This section records a search among 11 films with (111) faces that contain platinum for one with a work function of 5.26 eV, with a tolerance of 0.02 eV. Candidates are calculated one after another with r2SCAN using the unnamed plane-wave code. Previous calculations give the mean nearest-neighbour distance for each of the candidates. These values are set out in the table that follows.

```
candidate        crystal structure                     film  mean nearest-neighbour distance (Å)
MnPt3(111)              Cu3Au type                    9.1 Å                                2.728
Ti2Co3Pt15(111)                  –  11 Å, Ti at the surface                                2.684
Fe2Co3Pt15(111)                  –  11 Å, Fe at the surface                                2.686
GdZrPt6(111)                     –   9 Å, Zr at the surface                                2.798
CoPt3(111)              Cu3Au type                    6.6 Å                                2.693
Zn2Co3Pt15(111)                  –  11 Å, Zn at the surface                                2.689
VPt3(111)               Cu3Au type                   13.6 Å                                2.688
GdPt3(111)              Cu3Au type                   11.8 Å                                2.872
Cu3Pt(111)              Cu3Au type                    6.5 Å                                2.567
TiPt3(111)              Cu3Au type                   11.3 Å                                2.669
GdScPt6(111)                     –   9 Å, Sc at the surface                                2.813
```

The choice is guided by earlier results for films with (111) faces that contain platinum: within that group, those with a larger mean nearest-neighbour distance mostly show a smaller work function.

The search starts with MnPt3(111), which gives 5.11 eV. That falls short, so the next candidate is Zn2Co3Pt15(111), with a smaller mean nearest-neighbour distance of 2.689 Å. The calculation gives 5.19 eV. A linear estimate from the last two results places the target at a mean nearest-neighbour distance of about 2.655 Å. The nearest remaining candidate is TiPt3(111), at 2.669 Å, which yields 5.27 eV. This crystal matches the target within the tolerance and is the one sought.